### Determination of the share of In replaced by Al that yields a target Young's modulus in InN (wurtzite)

Using VASP at the PBEsol level, we search for the share of In replaced by Al at which the Young's modulus of InN (wurtzite) equals 169.95 GPa within 8.00 GPa. The set of settings at which runs were possible comprises 0, 25, 50, 75 and 100 % and no others.

At 100 %, the first result is 300.18 GPa. A result that is too high at the outermost setting leaves only one direction open. The subsequent run therefore used 50 %, for which the value was 203.38 GPa.

A linear estimate from the last two runs gives about 33 %. The nearest setting that can be used is 25 %, yielding 168.46 GPa. The result agrees with the target of 169.95 GPa within the tolerance, which concludes the search.

The following table summarises all runs in the order in which they were performed.

| share replaced (%) | Young's modulus (GPa) |
|---|---|
| 100 | 300.18 |
| 50 | 203.38 |
| 25 | 168.46 |